**Screening sheets that contain hydrogen by ionisation energy**

We look for a crystal among 8 sheets that contain hydrogen whose ionisation energy is 2.8 eV, within 0.1 eV. The ionisation energy is calculated with r2SCAN+rVV10, using VASP, for one candidate after the other.

For each candidate we already have the band gap from previous calculations:

<table>
<tr><th>candidate</th><th>form</th><th>band gap (eV)</th></tr>
<tr><td>CrH2O2</td><td>2 layers</td><td>1.0</td></tr>
<tr><td>CdH2O2</td><td>3 layers</td><td>2.4</td></tr>
<tr><td>FeH2O2</td><td>2 layers</td><td>0.2</td></tr>
<tr><td>MgH2O2</td><td>2 layers</td><td>4.0</td></tr>
<tr><td>SiH</td><td>4 layers</td><td>2.3</td></tr>
<tr><td>NiH2O2</td><td>4 layers</td><td>2.0</td></tr>
<tr><td>SnPHO3</td><td>single layer</td><td>4.4</td></tr>
<tr><td>GeH</td><td>2 layers</td><td>1.5</td></tr>
</table>

The choice of candidate is guided by earlier results for sheets that contain hydrogen, in which a larger band gap mostly came with a higher ionisation energy.

First, we calculate GeH. The result is 5.0 eV. Since the result is above the target, we look for a smaller band gap. FeH2O2, at 0.2 eV, gives 1.2 eV. From a linear estimate, a band gap of about 0.7 eV should hit the target. Of the remaining crystals, CrH2O2 is closest at 1.0 eV, and its result is 2.7 eV. The search ends here, as this crystal matches what we were looking for.